### Using the share of B replaced by Al to reach a target Grüneisen parameter for BP (zinc blende)

Using PBEsol in VASP, we will search for the share of B replaced by Al at which the Grüneisen parameter of BP (zinc blende) comes to 0.592, allowing a deviation of 0.010. Keep in mind that runs can only be done at the following settings: 0, 25, 50, 75 and 100 %.

Starting at 25 %, the result is 0.649. This value is above the target, and one point alone does not show the direction to move. A second run at 75 % gives 0.560. From the last two runs, a linear estimate puts the target at roughly 57 %. We take 50 %, the nearest available setting, and obtain 0.597. This result is close enough to the target of 0.592, and the search stops here after three runs.